For MoP (WC type), where does the density hit 7.133 g/cm³, to within 0.020 g/cm³, as we vary the biaxial strain in the (11-20) plane? We find out with r2SCAN in the unnamed code. Keep in mind, though, that runs are possible at -2, -1, 0, +1 and +2 % and nowhere in between.

First we try 0 %. That gives 7.310 g/cm³. The value so far is too high, and since stretching a crystal usually lowers its density, the next setting to try is +2 %, which gives 7.124 g/cm³. That result is within the tolerance, and the search ends.